Using LDA in CP2K, we searched for the strain along [001] under uniaxial stress that brings the band gap of Zn5TeSe2S2 (I-4m2) to 0.992 eV, with a tolerance of 0.008 eV. The set of settings we were able to run comprises 0, +1, +2 and +3 % and nothing else.

The first run, at +3 %, gave 0.926 eV. After the first run, made at an extreme of the range, came out too low, the direction of the search was fixed, and the following run at +2 % produced 0.994 eV.

Since this is within the tolerance, the search was complete. By interpolation between the runs, exactly 0.992 eV corresponds to a setting of about +2.03 %.